In this exercise, the pressure is varied until the density of CsRbPtCl6 (F-43m) equals 4.8 g/cm³ within 0.1 g/cm³. The values are calculated with PBE using VASP 6.6.1. Runs may be carried out at 0, 1.5, 3, 4.5 and 6 GPa, and at no other settings.

A first calculation at 0 GPa gives a value of 3.7 g/cm³. As the value found so far is too low and pressure raises the density, the search continues with 3 GPa. The result at this setting is 4.4 g/cm³.

A linear estimate from the last two results places the target near 4.7 GPa. We therefore run at 4.5 GPa, the nearest setting available, and obtain 4.6 g/cm³. From a linear estimate based on the last two runs, the target should be reached at about 6.0 GPa. The run at 6 GPa, the nearest possible setting, gives 4.8 g/cm³. The result therefore meets the target within the tolerance. In total, four runs were needed.